Using MACE with MACE-MPA-0+D3(BJ), the workflow calculates the Young's modulus of 11 crystals that contain indium one by one until it finds a value of 223.9 GPa, within 8.0 GPa. As a starting point, the workflow draws on earlier calculations of the volume per atom, listed here for every candidate.

```
candidate,volume per atom (Å³)
Sc3Al2Ga2InO12 (R3),10.41
AlGa2InS6 (Cm),20.07
LaInTe3 (P3m1),36.91
GaIn2Se2S (Cm),27.54
Ga2In3As3P2 (R3m),25.30
Zn2Al2GaInO8 (Cm),10.88
Al5InP6 (P31m),21.10
Ga3InS4 (Cm),23.36
Lu2AlGaIn2N6 (Pm),11.37
Sc2AlInO6 (R3),11.13
YScIn2N4 (C2/m),12.71
```

Since, among crystals that contain indium, the Young's modulus has mostly been lower where the volume per atom is larger, the workflow takes this into account when choosing the next candidate. The search starts with Al5InP6, and the calculation gives 104.8 GPa. This is too low, so the next candidate should have a smaller volume per atom. The choice is Zn2Al2GaInO8, whose volume per atom is 10.88 Å³, and it gives 177.7 GPa. Since the result lies below the target, a crystal with a smaller volume per atom is taken next: Sc3Al2Ga2InO12, at 10.41 Å³, which gives 227.1 GPa. The result matches the target of 223.9 GPa within the tolerance, so the search stops with this crystal.